For PdPt5SiGe2 (Amm2), the pressure is sought at which a lattice parameter b of 11.391 Å is obtained, with a tolerance of 0.006 Å. All runs were carried out with r2SCAN in VASP 6.6.1. Runs can be carried out at 0, 3, 6 and 9 GPa and at no other settings.

At 6 GPa, a value of 11.349 Å is obtained.
The last value was found to be too low. This points to the side of 3 GPa, because pressure usually shortens the lattice parameters, and a value of 11.387 Å was obtained with that setting.
Since the deviation from 11.391 Å is within the tolerance, this setting was accepted and the search was terminated after two runs.